Tuning the volume per atom of VSiGe (Fdd2) through the strain along [100] under uniaxial stress

The aim of this part of the work was to locate the strain along [100] under uniaxial stress for which the volume per atom of VSiGe (Fdd2) equals 13.450 Å³ within a tolerance of 0.010 Å³. The calculations were carried out with r2SCAN in VASP 6.6.1. Since runs are possible only at -0.75, 0, +0.75 and +1.5 %, the answer is restricted to these values.

The first calculation, at 0 %, gives 13.489 Å³. It is known that stretching a crystal usually gives it more volume. As the current result was too high, this pointed to -0.75 % as the next setting, and the run there gave 13.425 Å³. The search closed without success. Of the two adjacent settings -0.75 % and 0 %, whose results enclose the target of 13.450 Å³, -0.75 % comes nearer with 13.425 Å³, but still lies outside the tolerance, as does the other. Interpolating linearly between them gives about -0.46 % for the target.